# Tuning the lattice thermal conductivity at 300 K of AlP (zinc blende) by biaxial strain in the (001) plane

Search for the biaxial strain in the (001) plane that brings the lattice thermal conductivity at 300 K of AlP (zinc blende) to 83.13 W/(m K), within 0.20 W/(m K). The values are calculated with PBEsol in GPAW. The calculations can be done at -1, 0, +1 and +2 % and at no other setting.

At 0 %, the first run gives 84.34 W/(m K). The result exceeds the target. To find the direction, a second run is made at -1 %. Result: 84.66 W/(m K). The last step went the wrong way. The next run is at +1 %, on the other side. It gives 83.05 W/(m K). The tolerance is met. The search stops here. By interpolation, the value would be exactly 83.13 W/(m K) at about +0.94 %.